At which share of Ga replaced by In does the lattice parameter a of Ga3AlAs4 (P-43m) equal 5.84 Å, within 0.02 Å? PBEsol calculations in VASP are used to answer this. Runs are available at 0, 33.3, 66.7 and 100 % and at no intermediate or further settings.

The first calculation is done at 66.7 % and gives 5.88 Å. The value is above the target, and the direction of change is not yet known, so a second run is done at 100 %, giving 5.98 Å.

Since the last step was in the wrong direction, 0 % on the other side is tried next. The result is 5.67 Å. Since the target is between the values at 0 % and 66.7 %, 33.3 % is chosen next. The result is 5.77 Å. Neither 33.3 % nor 66.7 % gives a result within the tolerance, although 5.84 Å lies between the two, and no setting lies between them. Of the two, 66.7 % is closer, with 5.88 Å. A linear estimate puts the target at about 55 %.